### Search among point defects in crystals that contain lanthanum for a target substitution energy

The substitution energy of 11 point defects in crystals that contain lanthanum is calculated one candidate at a time, with PBE in Quantum ESPRESSO 7.5, until one reaches 4.319 eV within 0.200 eV. The table gives the change in volume per atom of every candidate from earlier calculations.

| candidate | crystal structure | defect | change in volume (%) |
|---|---|---|---|
| LaCl3 | P6_3/m | S-doped, cell of 24 atoms | 0.61 |
| LaAl2Ge2 | P-3m1 | Si-doped, cell of 30 atoms | -0.45 |
| LaFeSi | P4/nmm | Co-doped, cell of 24 atoms | 0.00 |
| LaCu2Ge2 | I4/mmm | Al-doped, cell of 25 atoms | 0.37 |
| La3Sn | Cu3Au type | Bi-doped, cell of 32 atoms | 0.26 |
| LaBO3 | P2_1/m | N-doped, cell of 30 atoms | 0.58 |
| LaRu3B2 | P6/mmm | C-doped, cell of 36 atoms | -0.35 |
| LaB4C2 | Amm2 | Hf-doped, cell of 28 atoms | -1.23 |
| La5YO9 | R3 | P-doped, cell of 30 atoms | 4.61 |
| LaNbO4 | I4_1/a | Sr-doped, cell of 24 atoms | 0.91 |
| La2Hf2O7 | Fd-3m | N-doped, cell of 44 atoms | 0.28 |

For point defects in crystals that contain lanthanum, earlier results link a larger change in volume per atom to a higher substitution energy in most cases. The choice follows this rule. Bi-doped La3Sn is calculated first and gives -0.119 eV. The result lies below the target, so Sr-doped LaNbO4 is tried next, as its change in volume per atom is larger (0.91 %). It gives 3.874 eV. The value falls short of the target, so the next candidate has a larger change in volume per atom. P-doped La5YO9, at 4.61 %, gives 7.486 eV. After three runs, no crystal was found. The results so far and the guiding rule place the change in volume per atom of the wanted crystal between 0.91 % and 4.61 %. None of the remaining candidates lies in this interval. The nearest value was that of Sr-doped LaNbO4, 3.874 eV.